We want the share of Al replaced by Ga at which Al4PN3 (Pm) has a lattice parameter a of 5.4191 Å. A deviation of up to 0.0100 Å is acceptable. The calculations use PBEsol in CP2K. The allowed settings are 0, 25, 50, 75 and 100 %, and no others.

At 25 %, the calculation gives 5.3794 Å.

We are below the target. To find the direction, we make a second run at 50 %. It yields 5.4139 Å. This lies within the tolerance, so we are done.